I ran MACE-MPA-0 in MACE 0.3.16 to find the share of In replaced by Y at which AlInO3 (R32) reaches a density of 5.8 g/cm³. The tolerance was 0.1 g/cm³. The runs are limited to 0, 25, 50, 75 and 100 %.

At 75 %, the first result is 4.9 g/cm³. That is too low. One run doesn't show which way to go, so I made a second one at 100 %. It gives 4.6 g/cm³. A linear estimate through the last two runs points to about 0 %. 0 % is the nearest setting available, and it gives 5.8 g/cm³. That result meets the target within the tolerance. No further runs are needed.